Using UPET with PET-OMat-S, 11 crystals of space group P3m1 are screened one at a time for a maximum zone-centre phonon frequency without LO shift of 408 cm⁻¹, within 20 cm⁻¹.

From earlier calculations, the mean nearest-neighbour distance of each candidate is:

| candidate | mean nearest-neighbour distance (Å) |
|---|---|
| AlGaAuP3 | 2.3819 |
| CuAgPt | 2.6668 |
| Al2In4Sb3P3 | 2.6009 |
| TiAl2W3C2 | 2.2861 |
| Co2Ni6Si3Ge | 2.3340 |
| ZrAl2W3C2 | 2.3136 |
| Cd4Hg2SeS5 | 2.5852 |
| NiAuSnSb | 2.6635 |
| MgCd5Se4S2 | 2.6150 |
| HfAl2W3C2 | 2.3102 |
| Y2MgAu2Sn | 2.8675 |

For crystals of space group P3m1, earlier results link a larger mean nearest-neighbour distance to a lower maximum zone-centre phonon frequency without LO shift in most cases. The choice of candidates follows that trend.

Starting with ZrAl2W3C2 gives a maximum zone-centre phonon frequency without LO shift of 632 cm⁻¹.

The value is above target. A larger mean nearest-neighbour distance should help, so Cd4Hg2SeS5 (mean nearest-neighbour distance 2.5852 Å) was run next and gives 278 cm⁻¹.

With the result too low, the search moves to AlGaAuP3, whose mean nearest-neighbour distance is 2.3819 Å, a smaller value. It yields 427 cm⁻¹.

The crystal meets the requirement, so no further candidates are checked. Total: three runs.